# Finding the biaxial strain in the (0001) plane that gives AlN (wurtzite) a set minimum direct gap

Goal: a minimum direct gap of 3.99 eV ± 0.05 eV for AlN (wurtzite), by varying the biaxial strain in the (0001) plane. Calculations: r2SCAN, VASP 6.6.1. The available settings are 0, +1.5, +3 and +4.5 %, and no others.

Start at 0 %, which gives 4.93 eV. Since the first run, at an end setting, already gave a value that is too high, only one side is left. Next: +1.5 %, giving 4.61 eV. A linear estimate puts the target at about +4.4 %, so +4.5 % is next and gives 3.99 eV. This matches 3.99 eV within the tolerance. The search ends after three runs.